This search determined the biaxial strain in the (0001) plane at which the mean nearest-neighbour distance of K2CaC2O6 (R-3m) equalled 1.6536 Å within 0.0004 Å, using PET-OMAD-S in UPET 0.3.1. Only the settings -1.5, -1, -0.5 and 0 % were open to calculation.

The search began at 0 %, where the calculation gave 1.6622 Å. -0.5 % was tried next and gave 1.6595 Å. It had been chosen because the value was too high and because stretching a crystal usually moves its atoms apart. From the last two runs, a linear estimate placed the target at roughly -1.59 %. The nearest setting available was -1.5 %, which gave 1.6536 Å. This lay within the tolerance, and no further settings were tried.